Suppose we need the minimum direct gap of Ba2TiSnO6 (P4/mmm) to be 4.32 eV, within 0.02 eV. Calculations with HSE03 in VASP tell us which pressure achieves this. Before these calculations, all structures were relaxed with PBEsol. Calculations are available only at the following settings: 0, 4, 8 and 16 GPa.

A first calculation at 8 GPa yields 4.27 eV. The value is too low, and the direction to move is not yet known, so a second run follows at 0 GPa. It yields 4.13 eV.

That moved away from the target. The next run is therefore on the other side, at 16 GPa, and gives 4.39 eV. Between 8 GPa and 16 GPa the result passes through 4.32 eV, but no available setting lies close enough to it. The best we can offer is 8 GPa, which gives 4.27 eV. If the results change linearly between the two settings, the target would be met at about 11.3 GPa.